This section determines the biaxial strain in the (0001) plane at which the volume per atom of WSe2 (P6_3/mmc) equals 21.9 Å³ to within 0.1 Å³, using r2SCAN+rVV10 calculations in VASP. Calculations can be carried out only at 0, +1.2, +2.4 and +3.6 %.

Starting at 0 %, the calculation returns 20.8 Å³. The current value is too low. It is known that stretching a crystal usually gives it more volume. The search therefore moves to +2.4 %, which yields 21.5 Å³.

A straight line through the last two runs reaches the target at about +3.8 %. The nearest available setting, +3.6 %, gives 21.9 Å³. This meets the target: at +3.6 % the value is 21.9 Å³, after three runs in total.

The following table collects all runs described above, in chronological order.

```
strain (%)  volume per atom (Å³)
0                           20.8
2.4                         21.5
3.6                         21.9
```